We search for the thickness of a film with (010) faces at which the ionisation energy of ZnCdSe2 (Cm) reaches 5.95 eV within 0.01 eV, using PBEsol calculations in VASP. The available settings are limited to 4.1, 6.2, 8.3 and 10.3 Å.

We start at 10.3 Å and obtain 5.72 eV. The result at the extreme setting lies below the target, which leaves settings on a single side. Of these, 6.2 Å is the next to run, and it returns 5.82 eV. The last step went the right way but not far enough, so we continue to 4.1 Å. This gives 5.95 eV. The result meets the target of 5.95 eV within the tolerance, so the search stops after three runs.